Pressure as a control on the lattice parameter a of Ga2TeS (Fmmm)

For Ga2TeS (Fmmm), the question is which pressure yields a lattice parameter a of 6.321 Å within 0.007 Å. Calculations with r2SCAN, carried out in VASP 6.6.1, provide the answer. No settings other than 0, 1.5, 3 and 4.5 GPa were considered in the runs.

The search opens with a run at 0 GPa, which gives 6.452 Å. The current value is too high, and the physics offers a clear guide here: pressure usually shortens the lattice parameters. Following this, the search turns to 1.5 GPa, where the value is 6.400 Å. The change was in the right direction but too small, so we go on to 3 GPa and obtain 6.356 Å. The last two runs, joined by a straight line, point to roughly 4.2 GPa. At 4.5 GPa, the closest setting available, the value is 6.319 Å. That result is close enough to the target, so no further runs are needed. In total the search took four runs.

The runs discussed so far are gathered below, arranged in the sequence in which they were performed.

```
pressure (GPa)  a (Å)
0               6.452
1.5             6.400
3               6.356
4.5             6.319
```